For Ni3Ge (Cu3Au type), the share of Ge replaced by Zn is sought at which the maximum atomic spin moment comes to 0.172 μB, with a tolerance of 0.010 μB. The runs are BEEF-vdW calculations performed in VASP 6.6.1. All values refer to crystal structures that had been relaxed with PBEsol in an earlier step. Calculations can be carried out only at 25, 50, 75 and 100 %.

The search begins at 75 %, where the value is 0.361 μB.

The first result lies above the target, but the direction in which to proceed cannot be inferred from one run. At 100 %, the value is 0.413 μB.

The last step was in the wrong direction. A run on the other side, at 50 %, yields 0.264 μB.

Linear estimation from the last two results places the target near 19 %. The closest setting available is 25 %, where the value is 0.170 μB.

The result is within the tolerance, so the search is complete after four runs.

All runs discussed in this section are summarised in the table below, in the order of execution.

| share replaced (%) | max. spin moment of an atom (μB) |
|---|---|
| 75 | 0.361 |
| 100 | 0.413 |
| 50 | 0.264 |
| 25 | 0.170 |